A target Young's modulus: choosing among crystals of space group P-6m2 that contain nitrogen

To find which of 12 crystals of space group P-6m2 that contain nitrogen has a Young's modulus of 359 GPa, within 10 GPa, we run SevenNet-l3i5 calculations in SevenNet on one candidate at a time. The table below lists the formation energy of every candidate, taken from earlier calculations.

| candidate | formation energy (eV/atom) |
|---|---|
| ZrHfN2 | -1.72 |
| Hf2Ta3NbN6 | -1.34 |
| Sc2Co2N3Cl3 | -0.74 |
| HfTiN2 | -1.69 |
| Sc2CuSiN4 | -0.76 |
| Ta2Nb3N5 | -1.14 |
| CrMo3C2N2 | -0.22 |
| ZrMoN2 | -0.97 |
| Ta2Nb2CN3 | -0.75 |
| HfNbN2 | -1.45 |
| Sc2ZnGeN4 | -0.68 |
| TiNb2CN2 | -0.86 |

Earlier results for crystals of space group P-6m2 that contain nitrogen show that those with a higher formation energy mostly have a lower Young's modulus. We use this to guide the choice.

Candidate one is Ta2Nb2CN3, and its Young's modulus is 320 GPa.

Too low. We pick a crystal with a lower formation energy, ZrMoN2 (-0.97 eV/atom), and get 260 GPa.

This is a step in the wrong direction: ZrMoN2 breaks the rule of thumb. More than formation energy matters here, and we keep looking. Since the value is too low, the next candidate has a lower formation energy: Hf2Ta3NbN6 with -1.34 eV/atom, giving 361 GPa.

This is the crystal we were looking for.